# Which of the crystals that contain iridium has the wanted band gap?

The task is to pick from 15 crystals that contain iridium the one whose band gap comes within 0.1 eV of 1.9 eV. Calculations with HSE06 in VASP 6.6.1 are run for one candidate at a time.

We start from what earlier calculations have already established, namely the volume per atom of each candidate, given in the table that follows.

| candidate | structure | volume per atom (Å³) |
|---|---|---|
| TaIrGe | half-Heusler | 17.733 |
| MgZrInIr | F-43m | 17.793 |
| IrSbSe | P2_13 | 19.755 |
| MgZrAlIr | F-43m | 16.414 |
| AlIr | CsCl type | 13.332 |
| Al4CuIr | P4/mmm | 16.471 |
| HfIrAs | half-Heusler | 18.548 |
| HfIrSb | half-Heusler | 20.531 |
| MgZrTlIr | F-43m | 18.126 |
| AuIrSe2 | R-3m | 22.250 |
| ZrIrSb | half-Heusler | 20.850 |
| AuIrTe2 | R-3m | 27.068 |
| Al4CuIr | Pmmn | 16.501 |
| TiIrSb | half-Heusler | 18.968 |
| TiIrAs | half-Heusler | 16.880 |

To guide the choice, we use what earlier results for crystals that contain iridium show, namely that a larger volume per atom usually comes with a larger band gap. The search opens with ZrIrSb, whose band gap is 2.1 eV. We are above the target and therefore move to a smaller volume per atom. For IrSbSe, at 19.755 Å³, we find 1.9 eV. This crystal is therefore the one we were looking for.